Using SevenNet-l3i5+D3(BJ) in SevenNet, we searched for the biaxial strain in its plane giving a mean nearest-neighbour distance of 3.0423 Å for BiSbI6 (single layer), to within 0.0005 Å. The available runs covered -0.8, 0, +0.8 and +1.6 % and no other settings.

At 0 %, the first result was 3.0463 Å. So far the value had been too high. As stretching a crystal usually moves its atoms apart, the search continued at -0.8 %, where the result was 3.0426 Å. It was within the tolerance, so the search stopped there.